The aim here is to find the biaxial strain in the (010) plane at which Ag2HgSiTeSe3 (Cm) has an in-plane stress of −0.44 GPa, within 0.10 GPa, using PET-OMat-S calculations in UPET. No intermediate settings are available, as runs are limited to -1.5, -0.75, +0.75 and +1.5 %.

We start at +0.75 %, which gives 0.53 GPa. At this point the result is too high. It is known that more stretching needs more tensile stress, so the search moves to −0.75 %, obtaining −0.48 GPa. This meets the target of −0.44 GPa within the tolerance, which concludes the search. Between the runs made, the value of −0.44 GPa itself would be reached at approximately −0.691 %.